Target: a density of 7.37 g/cm³ (tolerance 0.01 g/cm³) for HfTiO4 (Pc), to be reached by adjusting the biaxial strain in the (010) plane. Method PET-OMat-S, code UPET 0.3.1. Only the settings -1.5, -1, -0.5 and 0 % are available for runs.

The first run, at -1.5 %, gives 7.44 g/cm³. The current value is too high. Since stretching a crystal usually lowers its density, the next run uses -1 %, which gives 7.40 g/cm³.

From the last two runs, a linear estimate gives roughly -0.62 %. The closest setting that can be used is -0.5 %. It yields 7.37 g/cm³. That meets the target of 7.37 g/cm³. Search complete.